This section asks which thickness of a film with (11-20) faces gives CdZnS2 (R3m) a minimum direct gap of 3.589 eV, within 0.020 eV, and answers it with GLLB-SC calculations in GPAW 26.7.0. Relaxation of the crystal structures had been done with r2SCAN before the present calculations. Calculations can be done at 5.9, 7.9, 9.9 and 11.8 Å and at no other setting.

At 5.9 Å, the first run gives 3.677 eV. A value that is too high at the outermost setting leaves a single direction open. The search therefore continues with 9.9 Å and obtains 3.418 eV. Since the target falls between the results at 5.9 Å and 9.9 Å, a run at 7.9 Å, which lies between the two, comes next and gives 3.585 eV. This agrees with 3.589 eV to within the tolerance, and the search is complete.